# Search over pressure for a target lattice parameter a of SiO2 (P6_222)

For SiO2 (P6_222), the pressure is sought at which the lattice parameter a equals 5.04 Å to within 0.01 Å. The runs were made in GPAW 26.7.0 with PBE. For this question, results can be obtained at 0, 2, 4 and 6 GPa only.

A first run was made at 0 GPa, giving 5.13 Å. It is known that pressure usually shortens the lattice parameters. As the current value is too high, 2 GPa is chosen for the next run, and a value of 5.10 Å is obtained. Drawing a straight line through the last two results gives about 6.0 GPa for the target. At 6 GPa, the nearest setting available, 5.04 Å was found. This agrees with the target of 5.04 Å within the tolerance. The search is therefore completed, after three runs.